### Screening crystals that contain zinc for a wanted band gap

Goal: a band gap of 0.915 eV ± 0.050 eV among 11 crystals that contain zinc. Candidates are calculated one by one (rVV10, VASP 6.6.1). The crystal structures were relaxed beforehand with r2SCAN. Candidates with their known mean atomic mass:

| candidate | structure | mean atomic mass (u) |
|---|---|---|
| Mg2ZnCdS4 | Cm | 44.3 |
| TiZnN2 | P3m1 | 35.3 |
| Zn2Pd3 | I4/mmm | 90.0 |
| InGaZnO4 | R3m | 44.8 |
| Mg2ZnCdTe4 | Cm | 92.1 |
| Zn3TeSeS | Imm2 | 72.5 |
| Zn2HgTe3 | I2_12_12_1 | 119.0 |
| ZnTe | P6_422 | 96.5 |
| ZnHg2Te3 | I2_12_12_1 | 141.6 |
| Mg2ZnCdSe4 | Cm | 67.8 |
| Zn2SnO4 | Imma | 44.8 |

Among crystals that contain zinc, a higher mean atomic mass has mostly gone with a smaller band gap in earlier results, and the choice follows this. The first candidate is Zn2HgTe3, with a band gap of 0.000 eV. The result is too low. Mg2ZnCdSe4, with the lower mean atomic mass of 67.8 u, follows and gives 1.223 eV. A linear estimate places the target near a mean atomic mass of 80.7 u. Of the remaining candidates, Zn3TeSeS (72.5 u) is closest and yields 0.885 eV. This is the crystal sought. The search took three runs.